At which biaxial strain in the (0001) plane does CuI (P3m1) reach a strain normal to the plane of 1.0 %, within 0.1 %? We determine this by PBE+D3(BJ) calculations with GPAW 26.7.0. No settings other than -2, -1, +1 and +2 % can be used for a run.

We start at -1 % and obtain 0.5 %. Known from physics: a crystal that is stretched in a plane usually gets thinner across it. With the current value too low, the search moves to -2 % and obtains 1.0 %. That is close enough to the target, and no further run is needed.